# Biaxial strain in the (001) plane as a handle on the in-plane stress of Al2CuRh (P4/mmm)

We look for the biaxial strain in the (001) plane at which Al2CuRh (P4/mmm) has an in-plane stress of 1.2 GPa, within 0.2 GPa, using PET-OMAD-S in UPET 0.3.1. Keep in mind that runs can be done only at -2, -1, +1 and +2 %.

The first run, at -2 %, gives -2.6 GPa. The current result is too low. We know that more stretching needs more tensile stress, so we move to -1 %, and the value there is -1.3 GPa.

A straight line through the two latest results hits the target at about +0.9 %. The closest setting is +1 %, with a result of 1.1 GPa. This result is close enough to 1.2 GPa, so we stop here.

The following table gives each of these runs in turn, from first to last.

| strain (%) | in-plane stress (GPa) |
|---|---|
| -2 | -2.6 |
| -1 | -1.3 |
| 1 | 1.1 |